The band gap of Mg2ZnCdO4 (P4mm) as a function of thickness of a film with (110) faces

The question for Mg2ZnCdO4 (P4mm) is at which thickness of a film with (110) faces its band gap reaches 1.227 eV, within 0.020 eV. We answer it with PBEsol calculations in Quantum ESPRESSO 7.5. The calculations can only be run at the following settings: 4.4, 6.6, 8.8 and 11 Å.

The search begins at 6.6 Å, where the value is 1.323 eV. This value lies above the target. One run alone does not tell us in which direction to go, so we try 4.4 Å next and obtain 1.472 eV. Since the last step took us the wrong way, we go to the other side, to 8.8 Å, and obtain 1.216 eV. This result is close enough to the target of 1.227 eV, and the search stops after three runs.